For BP (zinc blende), which pressure brings the density to 2.93 g/cm³, within 0.01 g/cm³? We calculate it with GFN1-xTB, using tblite. Any run has to use one of 0, 3, 6 and 12 GPa. Settings in between are not available.

At 3 GPa the result is 2.95 g/cm³. So far the result is too high. The physics helps here: pressure raises the density. Following that, we run 0 GPa and obtain 2.90 g/cm³. 0 GPa and 3 GPa are neighbouring settings, and the target of 2.93 g/cm³ lies between their results. Neither result is within the tolerance, though. The closer one is 3 GPa, at 2.95 g/cm³. A straight line between the two results reaches 2.93 g/cm³ at about 1.8 GPa.